Among 12 crystals that contain arsenic, the task is to find one with a minimum direct gap of 1.7 eV, within 0.1 eV. Candidates were run with PBE in SIESTA 5.4.2, one by one. Structures were relaxed with PBEsol first, and the properties were then calculated on those fixed structures with a different method.

Below are the candidates with their mean atomic mass, a property known in advance.

| candidate | mean atomic mass (u) |
|---|---|
| AlGa2As2P (Cm) | 57.9 |
| Ba8As4H2O (I4/mmm) | 94.4 |
| Mg2SiSnAs4 (I-4) | 61.9 |
| Al8AsP7 (Cm) | 31.7 |
| In2AsP (P3m1) | 83.9 |
| Al2Ga4As3P3 (Pm) | 54.2 |
| AlIn4As3P2 (C2) | 77.3 |
| In6SbAsP4 (Cm) | 84.1 |
| GaAlAs2 (Cm) | 61.6 |
| Al2GaAsP2 (Imm2) | 43.4 |
| Mg2As2O7 (C2/m) | 28.2 |
| AlGa4SbAs4 (Cm) | 72.7 |

Earlier data on crystals that contain arsenic point the way here. Those with a higher mean atomic mass mostly show a smaller minimum direct gap.

First in line is Al2Ga4As3P3. Its minimum direct gap is 1.4 eV.

That is too low, so a crystal with a lower mean atomic mass comes next: Al2GaAsP2, with a mean atomic mass of 43.4 u. It gives 1.7 eV.

That settles it. This crystal is the one looked for, after two runs in total.